### Biaxial strain in the (0001) plane as a control parameter for the mean nearest-neighbour distance of MgZnO2 (R3m)

At which biaxial strain in the (0001) plane does MgZnO2 (R3m) reach a mean nearest-neighbour distance of 1.981 Å, within 0.001 Å? We determine this by rigid-ion Morse calculations with LAMMPS. In this protocol, the allowed settings are fixed to -2, -1, 0, +1 and +2 %. Intermediate settings cannot be run.

We begin with 0 %, which yields 1.968 Å.

Known from physics: stretching a crystal usually moves its atoms apart. With the current value too low, the search moves to +2 % and obtains 1.981 Å.

This lies within the tolerance around the target of 1.981 Å, so the search ends after two runs.